We determine the strain along [1-100] under uniaxial stress at which the transverse strain of Ga2SeS (P-6m2) reaches 0.225 % within 0.050 %, using PBE+D3(BJ) calculations in GPAW 26.7.0. Calculations are available only at the following settings: -2, -1, +1 and +2 %.

At −2 %, the initial calculation yields 0.465 %.

The result so far is too high. Given that a crystal that is stretched in one direction usually shrinks across it, −1 % is chosen next and yields 0.229 %.

As this is within tolerance of the target value, no further runs are needed.